### Finding the share of C replaced by N that gives Hf2NbVC4 (Pmmm) a chosen lattice parameter a

The question here is at which share of C replaced by N the lattice parameter a of Hf2NbVC4 (Pmmm) reaches 3.150 Å, to within 0.002 Å. We answer it with r2SCAN calculations in VASP. Only a fixed set of settings is available for the runs, namely 0, 6.25, 12.5 and 25 %.

The first run, at 6.25 %, gives 3.171 Å.

This is too high, and a single run does not tell us which way to go. So we make a second run, at 12.5 %, which gives 3.162 Å.

Drawing a straight line through the last two results, we expect the target near 20.8 %. We take the closest setting we can, 25 %, and get 3.149 Å.

This result meets the target within the tolerance, so we stopped the search at this point.